Setting the volume per atom of FeNiGe (P6_3/mmc) by varying the biaxial strain in the (11-20) plane

The aim is the biaxial strain in the (11-20) plane at which FeNiGe (P6_3/mmc) has a volume per atom of 12.57 Å³, to within 0.02 Å³. Calculations use MACE-MPA-0 in MACE 0.3.16. Runs are restricted to 0, +0.8, +1.6 and +2.4 %, and the search is confined to these settings.

First, 0 %: the run gives 12.24 Å³. It is known that stretching a crystal usually gives it more volume. Because the current value is too low, the next run used +0.8 % and obtained 12.35 Å³. By a straight line through the last two runs, the target lies at about +2.40 %. Taking the nearest setting, +2.4 %, the result is 12.57 Å³. Since the result is within the tolerance, the search ends.